# Target volume per atom for Ga2InP3 (R3): a search over pressure

I search for the pressure that brings the volume per atom of Ga2InP3 (R3) to 22.1 Å³ ± 0.1 Å³, calculating with PBEsol in GPAW. I can run calculations only at the following settings: 0, 1.5, 3 and 4.5 GPa.

Starting at 3 GPa, I get 21.3 Å³. So far the result is too low. Because pressure lowers the volume per atom, the next run used 1.5 GPa. It gives 21.7 Å³. The linear estimate from the last two runs is about 0.0 GPa. I run the closest setting, 0 GPa, and get 22.1 Å³. That is within the tolerance, so the search ends here.